Tuning the mean nearest-neighbour distance of BaSrZr2O6 (P4/mmm) by strain along [100] under uniaxial stress

We ask at which strain along [100] under uniaxial stress the mean nearest-neighbour distance of BaSrZr2O6 (P4/mmm) reaches 2.252 Å, within 0.001 Å, and answer with rigid-ion Morse calculations in LAMMPS. Runs are available at -0.75, 0, +0.75 and +1.5 % and at no other setting.

At +0.75 %, the first calculation yields 2.259 Å.

It is known that stretching a crystal usually moves its atoms apart. As the present result is too high, the search continues with 0 % and finds 2.257 Å.

The change points the right way but falls short. We go on to −0.75 % and obtain 2.252 Å.

This is within the tolerance, so the search ends.